## Picking one of the crystals that contain gallium by its minimum direct gap

Which of 15 crystals that contain gallium has a minimum direct gap of 3.52 eV, within 0.10 eV? The minimum direct gap is calculated with HSE06@PBE in GPAW 26.7.0, one candidate at a time. These values rest on structures relaxed earlier with PBEsol.

The mean atomic mass of each candidate is already known and is listed below.

| candidate | structure | mean atomic mass (u) |
|---|---|---|
| AlGa2InAs4 | P-42m | 73 |
| Al2Ga4SbP5 | Cm | 51 |
| YAl4GaN6 | Cm | 29 |
| AlGaO3 | R32 | 29 |
| Ga5InP6 | R3 | 54 |
| YGaInN3 | C2/m | 53 |
| AlGa3O6 | Pm | 33 |
| Al4Ga2As5P | Cm | 54 |
| AlGa7N8 | P-4m2 | 39 |
| AlGa6InN8 | P-42m | 42 |
| Ga2In3N5 | Cm | 55 |
| Ga3AlN4 | P-4m2 | 37 |
| YAl2Ga2InN6 | Cm | 40 |
| Ga3InAs3P | Pm | 72 |
| Rb2GaInSe4 | I-42m | 84 |

The choice is guided by a trend seen earlier for crystals that contain gallium. Those with a higher mean atomic mass mostly show a smaller minimum direct gap.

Candidate 1 is AlGa2InAs4. The calculation gives 1.19 eV. The value falls short, so the next choice is AlGa6InN8, with a lower mean atomic mass of 42 u. It comes out at 2.77 eV. That is below the target, so the next candidate has a lower mean atomic mass: AlGa3O6, at 33 u. It gives 3.93 eV. The linear estimate from the last two results is a mean atomic mass of about 36 u. The closest remaining candidate is Ga3AlN4 (37 u). It gives 3.57 eV. That matches the target 3.52 eV within the tolerance, and the search ends after four runs.